Find the pressure at which CaFeSO (Cmc2_1) has a maximum atomic spin moment of 3.04 μB, within 0.01 μB. The runs use PBE in CP2K 2026.2. The search is restricted to 0, 2, 4 and 8 GPa, since no other settings can be run.

A first run at 0 GPa yields 3.26 μB. Result of the first run: too high, at the end of the range. Hence the search continues on the one remaining side, with 4 GPa, which gives 3.15 μB.

A straight line through the last two runs reaches the target at about 8.0 GPa. The nearest available setting is 8 GPa, which gives 3.04 μB. This is within the tolerance, and the search stops here, after three runs.